Which biaxial strain in the (001) plane brings the density of Sr2Ti2Sb2OF2 (I4/mmm) to 5.22 g/cm³? We accept results within 0.01 g/cm³. Each run is done with VASP 6.6.1 at the r2SCAN level. Only the settings -1, 0, +1 and +2 % are available for runs.

At 0 %, the first calculation gives 5.32 g/cm³.

So far the result is too high. From physics, stretching a crystal usually lowers its density. The next setting is chosen on the side this points to. +1 % gives 5.27 g/cm³.

The last two runs suggest, by a straight line, a setting of about +2.0 %. The closest we can use is +2 %. It gives 5.22 g/cm³.

The result falls within the tolerance. The search is done, with three runs in total.